The aim of this part of the work was to locate the pressure for which the band gap of Cd2GeSnO6 (R3) equals 1.442 eV within a tolerance of 0.040 eV. The calculations were carried out with r2SCAN in VASP. The geometries underlying these results were relaxed with PBE in a preceding step. Since runs are possible only at 0, 4, 8, 12 and 16 GPa, the answer is restricted to these values.

The search started from 0 GPa, which gives a value of 1.217 eV. With the first run at the edge of the range giving too low a value, the search could continue in one direction only, and the run at 8 GPa then gave 1.643 eV. From a linear estimate through the previous two runs, the target should lie at about 4.2 GPa. The closest setting that can be used is 4 GPa, and it gives 1.438 eV. This is close enough to the target of 1.442 eV to fall within the tolerance, which ended the search.